# Ga2O3 (C2/m): setting in-plane stress by biaxial strain in the (010) plane

Target for Ga2O3 (C2/m): in-plane stress of −3.6 GPa, tolerance 0.4 GPa. The setting varied is biaxial strain in the (010) plane. Calculations use GFN1-xTB in tblite. We can compute at -1.5, -0.75, +0.75 and +1.5 %, and at no setting in between.

The first calculation, at +1.5 %, returns 3.5 GPa. Current result: too high. Because more stretching needs more tensile stress, −0.75 % is the setting to try next. The run gives −1.9 GPa. A straight line through the last two runs reaches the target near −1.46 %. Nearest available setting −1.5 % gives −3.8 GPa. That meets the target of −3.6 GPa within tolerance. Search closed after three runs.